This search fixes the biaxial strain in the (0001) plane for which Zr2HfPb3O9 (P3m1) reaches a density of 8.66 g/cm³, give or take 0.02 g/cm³. Calculations: PBEsol, VASP. We can run the calculations only at -1.5, 0, +1.5 and +3 %.

The run at +3 % gives 8.39 g/cm³.

The value so far is too low. Since stretching a crystal usually lowers its density, the next run moves to +1.5 %, which gives 8.53 g/cm³.

Drawing a straight line through the last two points puts the target near +0.1 %. At 0 %, the nearest option, we obtain 8.67 g/cm³.

That lies close enough to 8.66 g/cm³, and the search ends after three runs.